Electron affinity across films with (100) faces that contain oxygen: progress toward a match

Which of 9 films with (100) faces that contain oxygen has an electron affinity of 6.32 eV, within 0.09 eV? To answer this, we calculated the electron affinity of the candidates one at a time, with vdW-DF-C09 in SIESTA 5.4.2. Before these calculations, the crystal structures had been relaxed with PBEsol.

The band gap of each candidate is known from earlier calculations and is listed in the table below.

```
candidate,crystal structure,film,band gap (eV)
In2O3(100),Pbcn,15.9 Å,0.957
Ba2SnPbO6(100),–,"9 Å, O at the surface",0.333
SrHfO3(100),I4/mcm,11.4 Å,4.009
Mg2Si2SeO5(100),–,"12 Å, Se at the surface",0.835
VSnO4(100),Cmmm,13.0 Å,0.255
SiGeO4(100),P-42_1m,8.6 Å,2.786
Mg2Si2SO5(100),–,"12 Å, S at the surface",2.525
YNbO4(100),P2_1,5.1 Å,2.680
MgSiO3(100),–,"12 Å, O at the surface",4.529
```

Among films with (100) faces that contain oxygen, a larger band gap has generally gone together with a smaller electron affinity in earlier results, so the search was steered accordingly. The search opened with MgSiO3(100), which gave 3.29 eV. That was lower than wanted, so the search continued with In2O3(100), which has a smaller band gap at 0.957 eV. Its result was 5.02 eV. The result was too low. We therefore chose a candidate with a smaller band gap, VSnO4(100) with 0.255 eV, and obtained 6.37 eV. This is the crystal that was sought, so the search ended here after three runs.